The aim was to find, among 12 films that contain silicon, a crystal whose work function equals 4.818 eV to within 0.050 eV. Each candidate was calculated in turn using PBE in the unnamed plane-wave code. Prior calculations have established the mean nearest-neighbour distance of all the candidates, and we summarise them as follows.

```
candidate,crystal structure,film,mean nearest-neighbour distance (Å)
Si3Ge3Sn2C2(010),Cm,7.5 Å,2.09
TiSi2(010),Immm,15.4 Å,2.63
Si2GeC(11-20),R3m,5.2 Å,2.00
CoNiSi3Ge(11-20),R3m,5.8 Å,2.34
Si3Sn2Pb3(11-20),P3m1,4.4 Å,2.64
ScZrHf2Si4(100),–,"11 Å, Sc at the surface",2.61
HfTiSi2(110),P2_1/m,9.0 Å,2.51
Ni2SiGe(001),P2_1/m,17.3 Å,2.31
TiVSi4(010),Amm2,5.2 Å,2.48
Y2AlSi2(100),Immm,10.2 Å,2.68
TiSi(010),–,"7 Å, Si at the surface",2.46
NiPdSiGe(010),P2_1/m,5.2 Å,2.31
```

For films that contain silicon, previous calculations indicate that those with a larger mean nearest-neighbour distance mostly have a smaller work function, and the next candidate was chosen on this basis.

The search started with TiVSi4(010), yielding 4.506 eV. The result lies below the target. The next candidate, CoNiSi3Ge(11-20), has a smaller mean nearest-neighbour distance (2.34 Å) and gave 4.797 eV. As the value lies within the tolerance, this is the crystal sought, found after two runs.